**Screening crystals of space group P4/mmm by degree of spin polarisation near the Fermi level**

Question: which of 9 crystals of space group P4/mmm has a degree of spin polarisation near the Fermi level of 55.4 %, within 2.0 %? We calculate the degree of spin polarisation near the Fermi level one candidate at a time, using revPBE in FLEUR MaX-R8.1. Structure relaxation was done separately, with PBE.

Known values of mean atomic mass for the candidates:

| candidate | mean atomic mass (u) |
|---|---|
| Mn3Zn2In | 68.40 |
| Mn2CoPd | 68.81 |
| TiCrCN | 31.47 |
| MnAlNi6 | 54.26 |
| Mn3Zn2Al | 53.76 |
| Ba2TaFeO6 | 60.74 |
| Mn2PdRh | 79.80 |
| TaCo2Cu | 90.59 |
| MnFePt6 | 160.16 |

We pick candidates using earlier results for crystals of space group P4/mmm. In that group, a higher mean atomic mass mostly means a lower degree of spin polarisation near the Fermi level.

1. Candidate 1 is Ba2TaFeO6. It gives 59.8 %.
2. Since the value is too high, we look for a higher mean atomic mass. Mn2CoPd has 68.81 u. It gives 55.2 %.

The result is close enough to the target. So this crystal is the one we wanted.